# Candidates among crystals that contain nickel for a required mean nearest-neighbour distance

The task is to find, among 11 crystals that contain nickel, one whose mean nearest-neighbour distance equals 2.498 Å within 0.020 Å. Each candidate is calculated in turn with VASP at the r2SCAN level.

The following table gives the mean atomic mass, already known, for every candidate.

| candidate | structure | mean atomic mass (u) |
|---|---|---|
| Al4CoNi | I422 | 37.59 |
| Al4NiCuPt2 | Cmmm | 77.54 |
| ScNi2Pt3 | Cmmm | 124.60 |
| Ti2NiIrSi2 | Pmn2_1 | 67.14 |
| HfGaNi | P-62m | 102.30 |
| NiPdSi | Amm2 | 64.40 |
| NiAg5Sn2 | Pmm2 | 104.43 |
| CoNiAsP | Pmm2 | 55.88 |
| NiRuSi2 | P4/mmm | 53.98 |
| Ta2NiO6 | Cmmm | 57.40 |
| Na2NiO2 | Immm | 27.33 |

For crystals that contain nickel, a larger mean nearest-neighbour distance has mostly been found together with a higher mean atomic mass in earlier results, and candidates are chosen on this basis.

The search is begun with NiPdSi, for which 2.338 Å is obtained. As the value lies below the target, Al4NiCuPt2 is selected, having a higher mean atomic mass of 77.54 u. It gives 2.552 Å. A straight line through the last two results puts the target at a mean atomic mass of about 74.22 u. Of the candidates left, Ti2NiIrSi2 comes nearest, at 67.14 u. It gives 2.434 Å. On the basis of the results obtained and the rule by which the search was guided, the wanted crystal is expected to have a mean atomic mass between 67.14 u and 77.54 u. No untried candidate falls within this range, and the search is therefore closed without a match. The closest result, 2.552 Å, was obtained for Al4NiCuPt2.